This search looks for the pressure at which Y2ScAlO6 (P-6m2) reaches a lattice parameter a of 3.5078 Å, within 0.0020 Å. I ran the calculations with PBE in CP2K. Calculations can be carried out at 0, 1.5, 3 and 6 GPa and at no other setting.

At 0 GPa, the first result was 3.5469 Å. The value so far is too high. Since pressure usually shortens the lattice parameters, I moved to 3 GPa, which gave 3.5265 Å. A straight line through the last two runs reaches the target at about 5.7 GPa. The nearest available setting is 6 GPa, which gave 3.5075 Å. The result lies within the tolerance of the target, so no further runs are needed.